Which strain along [100] under uniaxial stress gives CuAgS (Cmcm) a transverse strain of -1.1 %, within 0.1 %? Calculations with r2SCAN, carried out in VASP, settle this. Calculations are available only at -2.4, -1.2, +1.2 and +2.4 %.

The initial run is made at +1.2 % and gives -0.6 %. Because a crystal that is stretched in one direction usually shrinks across it, the search can respond to a value that is too high in a definite way. It continues with +2.4 %. That run gives -1.1 %. This result is within the tolerance. No further run is needed.